This search looks for the pressure that gives TaVSe5 (Pm) a volume per atom of 24.59 Å³, to within 0.20 Å³. Each run is a PBE calculation in VASP. Runs can be made at 0, 1, 2 and 4 GPa only.

The first run is made at 0 GPa. The result is 26.93 Å³. The last result was too high. In general, pressure lowers the volume per atom. This led to 2 GPa as the next setting, with a result of 24.07 Å³. The target lies between the results at 0 GPa and 2 GPa. The next run is at 1 GPa, between the two. It gives 24.66 Å³. The value is within the tolerance of the target, so the search stopped.

Each run described above is listed below. The rows follow the order of the runs.

<table>
<tr><th>pressure (GPa)</th><th>volume per atom (Å³)</th></tr>
<tr><td>0</td><td>26.93</td></tr>
<tr><td>2</td><td>24.07</td></tr>
<tr><td>1</td><td>24.66</td></tr>
</table>